The aim is to find, among 16 crystals of two elements, one with a minimum direct gap of 2.9 eV, within 0.2 eV. Candidates are calculated one by one with PBE in FLEUR. Before these calculations, each structure was relaxed with PBEsol. For every candidate the mean atomic mass is known in advance:

| candidate | structure | mean atomic mass (u) |
|---|---|---|
| CrSi2 | P6_422 | 36.06 |
| Y2O3 | Ia-3 | 45.16 |
| NaF | rock salt | 20.99 |
| Ag2S | Cmcm | 82.60 |
| MgTe | wurtzite | 75.95 |
| Ru2Pb3 | P-4c2 | 164.75 |
| CaCl2 | fluorite | 36.99 |
| RbBr | rock salt | 82.69 |
| MgS | zinc blende | 28.18 |
| RuGe | P2_13 | 86.85 |
| SiSn | P-6m2 | 73.40 |
| GaN | rock salt | 41.87 |
| CdTe | zinc blende | 120.00 |
| BN | NiAs type | 12.41 |
| SiGe2 | Imm2 | 57.78 |
| GeSe2 | I-42d | 76.86 |

Among crystals of two elements, a higher mean atomic mass has mostly gone with a smaller minimum direct gap in earlier results. The choice follows this trend.

1. The first candidate is MgS, with a minimum direct gap of 3.5 eV.
2. Since the value is too high, GaN is tried next for its higher mean atomic mass of 41.87 u. It gives 2.8 eV.

That matches 2.9 eV within the tolerance. The search stops after two runs.